Share of La replaced by Sc required for a specified density in LaLuS3 (Pnma)

Target: a density of 5.076 g/cm³ for LaLuS3 (Pnma), tolerance 0.030 g/cm³. Variable: share of La replaced by Sc. Calculations: r2SCAN in VASP. Only the settings 0, 25, 50, 75 and 100 % can be run.

A first calculation at 0 % returns 5.595 g/cm³.

Result of the first run, made at an extreme setting: too high. This leaves settings on one side only. 25 % is run next and gives 5.434 g/cm³.

A straight line through the last two runs reaches the target at about 81 %. The nearest available setting is 75 %, which gives 5.082 g/cm³.

The result meets the target of 5.076 g/cm³ within tolerance. The search ends after three runs.